We search 11 crystals that contain barium for an effective hole mass of 2.9 mₑ, within 0.1 mₑ. Each candidate is calculated in turn with r2SCAN in VASP 6.6.1. All structures were first relaxed with PBEsol. The calculations here used those structures. The following table lists the band gap of the candidates. All values come from earlier calculations.

```
candidate,structure,band gap (eV)
BaCeO3,Pnma,2.5
Ba4SiGe3O12,P1,4.3
BaSrHfTiO6,Pmmm,2.8
BaSrO4,Pmn2_1,2.9
Ba4Si3GeO12,P1,4.9
Ba3Hf2SnO9,P4/mmm,3.4
Ba2YInSe5,Cmc2_1,1.6
BaSr2Sn3O9,P4/mmm,2.0
Ba2ScTaO6,Fm-3m,3.6
BaSrTiPbO6,F-43m,2.1
BaZrB2O6,R-3,5.0
```

Earlier results for crystals that contain barium show that those with a larger band gap mostly have a larger effective hole mass. This guides the choice of candidate.

1. We start with BaSrTiPbO6. The calculated effective hole mass is 1.2 mₑ.
2. This lies below the target. We therefore try Ba3Hf2SnO9, whose band gap is larger, at 3.4 eV. Its result is 1.3 mₑ.
3. Too low. The next candidate should have a larger band gap. BaZrB2O6, at 5.0 eV, gives 2.9 mₑ.

This is the crystal that was looked for. The search took three runs.